Target: a mean nearest-neighbour distance of 3.0983 Å for SmSbTe (P4/nmm), within 0.0007 Å. The shear strain between [110] and [001] is varied in PBEsol runs with VASP. The only available settings are 0, +0.75, +1.5 and +2.25 %.

First run at 0 %: 3.1082 Å. Because the first run already sits at the end of the available range and its result is too high, the search continues on the one remaining side with +0.75 %, which yields 3.1036 Å. The linear estimate from the last two runs is about +1.61 %, so the next run is at +1.5 %, the nearest setting: 3.0985 Å. That is close enough to the target of 3.0983 Å, and the search stops after three runs.

All runs described above, in the order they were made:

```
strain (%)  mean nearest-neighbour distance (Å)
0                                        3.1082
0.75                                     3.1036
1.5                                      3.0985
```